This search looks for the share of Si replaced by Al that gives RuWSi (P-62m) a density of 11.90 g/cm³, within 0.04 g/cm³. Each run is a calculation with PBE in VASP 6.6.1. Runs were possible at a fixed set of values, namely 0, 33.3, 66.7 and 100 %.

A first run at 0 % returns 12.21 g/cm³. The first result, from an end of the range, was too high. All remaining settings lie on one side of it. The next choice is 33.3 %. That run returns 11.89 g/cm³.

This meets the target closely enough, and the search ends. Interpolation between the runs suggests that 32.3 % would give exactly 11.90 g/cm³.